Which of 10 crystals that contain chromium has a net spin moment per atom of 0.469 μB, within 0.030 μB? The net spin moment per atom is calculated with vdW-DF-C09 in SIESTA 5.4.2, one candidate at a time.

Values of volume per atom, known from earlier calculations, are as follows for each candidate.

```json
[
  {"candidate": "Cr3Fe3Sn2", "structure": "P-6m2", "volume per atom (Å³)": 13.780},
  {"candidate": "Ti3CrN4", "structure": "Pm-3m", "volume per atom (Å³)": 9.191},
  {"candidate": "CrClO", "structure": "Pmmn", "volume per atom (Å³)": 15.386},
  {"candidate": "MgCr2O4", "structure": "Cmcm", "volume per atom (Å³)": 9.202},
  {"candidate": "CrCl3", "structure": "R-3", "volume per atom (Å³)": 20.877},
  {"candidate": "CrSb2", "structure": "Pnnm", "volume per atom (Å³)": 21.902},
  {"candidate": "KCrF3", "structure": "I4/mcm", "volume per atom (Å³)": 13.851},
  {"candidate": "CrBr2", "structure": "rutile", "volume per atom (Å³)": 24.462},
  {"candidate": "CrCdO2", "structure": "P4/mmm", "volume per atom (Å³)": 11.882},
  {"candidate": "NbCrO4", "structure": "I-4m2", "volume per atom (Å³)": 11.831}
]
```

Among crystals that contain chromium, earlier results show a common trend: the larger the volume per atom, the larger the net spin moment per atom, in most cases. This trend directs the search. The first candidate is Ti3CrN4. Its net spin moment per atom comes out as 0.289 μB. This is too low, so a crystal with a larger volume per atom is taken next: NbCrO4, with 11.831 Å³. It gives 0.490 μB. With a result this close to 0.469 μB, this crystal is the one looked for, and the search is complete.